The aim is to find the shear strain between [110] and [001] at which the mean nearest-neighbour distance of GaSb (zinc blende) reaches 2.6398 Å, within 0.0005 Å. Calculations with PBEsol in VASP answer this. Runs were possible only at the settings 0, +0.75, +1.5 and +2.25 %.

The starting point is 0 %. It gives 2.6466 Å. Since the first setting lies at one end of the range, a result that is too high leaves only one side open. The search moves to +1.5 %. This run gives 2.6397 Å. The tolerance is met, and the search stops after two runs. An interpolation between the runs places an exact value of 2.6398 Å near +1.478 %.